The question is which biaxial strain in the (001) plane brings the mean nearest-neighbour distance of ZrHfO4 (Cmmm) to 2.0848 Å, within 0.0010 Å. Calculations with PBE in Quantum ESPRESSO 7.5 answer it. Runs are possible only at -1.5, 0, +1.5 and +3 %.

Starting at 0 % yields 2.1069 Å. The value so far is too high. It is known that stretching a crystal usually moves its atoms apart. This points to -1.5 %. The run there gave 2.0845 Å. The result lies within the tolerance. No further runs are needed.